Aim: a crystal among 10 crystals of space group P6_3/mmc that contain phosphorus with an elastic constant C11 of 97 GPa, within 5 GPa. Method: PET-OMat-S in UPET, one candidate at a time.

Earlier calculations give the following volume per atom for the candidates.

```
candidate  volume per atom (Å³)
Na3P                     23.640
Nb2BP                    14.322
Ti2SnP                   18.128
Li2AuP                   15.421
MgVP2                    16.108
Sc2BiP                   22.548
Li3P                     14.609
MgCuP                    15.649
Li2AgP                   15.641
Ba3NaP                   55.125
```

Guide for the search: among crystals of space group P6_3/mmc that contain phosphorus, earlier results show that a larger volume per atom mostly comes with a lower elastic constant C11.

I begin with Ti2SnP and obtain an elastic constant C11 of 140 GPa. With the result above the target, I go to a larger volume per atom and calculate Na3P (23.640 Å³). It gives 47 GPa. A straight line through the last two results puts the target at a volume per atom of about 20.677 Å³. Among the remaining candidates, Sc2BiP comes nearest (22.548 Å³). It gives 97 GPa. This crystal is the one I was looking for, so the search ends here.